## Finding the strain along [001] under uniaxial stress that gives Ba2MgWO6 (Fm-3m) a target band gap

The question is which strain along [001] under uniaxial stress gives Ba2MgWO6 (Fm-3m) a band gap of 2.725 eV, within 0.009 eV. Runs at several settings with PBE in SIESTA answer it. For reference, the available settings are -4.5, -3, -1.5 and 0 %, and no others.

The search starts at 0 %, with a result of 2.799 eV. A value above the target at the outermost setting leaves settings on one side only. The next, -3 %, yields 2.708 eV.

With the target bracketed by -3 % and 0 %, the next setting is -1.5 %. It yields 2.752 eV. No setting meets the target of 2.725 eV. The neighbouring settings -3 % and -1.5 % give results on either side of it, and both fall outside the tolerance. Of these, -3 % comes closest at 2.708 eV. Interpolating linearly, the target would be reached at about -2.4 %.